## Selecting from sheets that contain selenium by ionisation energy

Among 11 sheets that contain selenium, one with an ionisation energy of 5.65 eV (tolerance 0.04 eV) is sought. The ionisation energy is calculated candidate by candidate using PBE+D4 in CP2K 2026.2.

For reference, the table below lists the mean nearest-neighbour distance of every candidate from previous calculations.

| candidate | form | mean nearest-neighbour distance (Å) |
|---|---|---|
| Bi2TeSe2 | 2 layers | 2.9442 |
| Bi2Te2Se | 2 layers | 3.0560 |
| GaSe | single layer | 2.4619 |
| Al2SeS | single layer | 2.3840 |
| GaInSeS | single layer | 2.5158 |
| Bi4Te2Se3S | single layer | 2.9364 |
| Bi2Se3 | parallel, Se over Se | 2.9105 |
| Ga2TeSe | 2 layers | 2.5158 |
| Sb2Te2Se | 2 layers | 2.9702 |
| BiSbTe2Se | single layer | 2.9894 |
| As2Te2Se | single layer | 2.6516 |

The choice is guided by earlier results for sheets that contain selenium: in these, the ionisation energy is mostly lower where the mean nearest-neighbour distance is larger.

1. The first calculation, for GaSe, gives an ionisation energy of 5.93 eV.
2. As the result is too high, the search moves to a larger mean nearest-neighbour distance, choosing GaInSeS (2.5158 Å). This gives 5.89 eV.
3. The last two results, joined by a straight line, reach the target at a mean nearest-neighbour distance of approximately 2.8392 Å. The next candidate is therefore Bi2Se3 (2.9105 Å), giving 5.70 eV.
4. A straight line through the last two results puts the target at a mean nearest-neighbour distance of about 3.0144 Å. Of the candidates left, BiSbTe2Se comes nearest (2.9894 Å), and it gives 5.15 eV.
5. On a linear estimate, the target corresponds to a mean nearest-neighbour distance near 2.9177 Å. Among the remaining crystals Bi4Te2Se3S is closest, at 2.9364 Å, and its result is 5.36 eV.

Search closed after five runs. On the evidence gathered, the wanted mean nearest-neighbour distance should lie between 2.9105 Å and 2.9364 Å. None of the candidates not yet calculated falls in that window. Of those calculated, Bi2Se3 came nearest, at 5.70 eV.